**Screening crystals that contain gallium for a specified minimum direct gap**

Out of 11 crystals that contain gallium, the search looks for one with a minimum direct gap of 1.76 eV ± 0.09 eV. Each candidate is calculated in turn with PBE in VASP 6.6.1. The table below lists, for each candidate, the formation energy obtained in earlier calculations.

| candidate | formation energy (eV/atom) |
|---|---|
| YAl2GaN4 (I4/mmm) | −0.77 |
| GaAsO4 (P3_121) | −1.47 |
| Ga2CdTe4 (I-4) | −0.38 |
| YSc2GaN4 (P4/mmm) | −1.30 |
| LaAl2GaO6 (R3) | −2.72 |
| Ga3AsP2 (I-4m2) | −0.39 |
| GaInSiGeO7 (P1) | −1.95 |
| AlGaSb2N4 (Pm) | −0.10 |
| ScGa2InN4 (P-42m) | −0.55 |
| Ga4InN5 (Imm2) | −0.32 |
| ScAlGa2N4 (P3m1) | −0.94 |

In earlier results for crystals that contain gallium, the minimum direct gap was mostly smaller when the formation energy was higher. This tendency is used to select among the candidates. Calculated first, GaAsO4 has a minimum direct gap of 3.12 eV. The value is above the target. Next comes a crystal with a higher formation energy: ScGa2InN4, at −0.55 eV/atom. Its result is 1.73 eV. This value lies within the tolerance, which identifies the crystal sought. The search stops after two runs.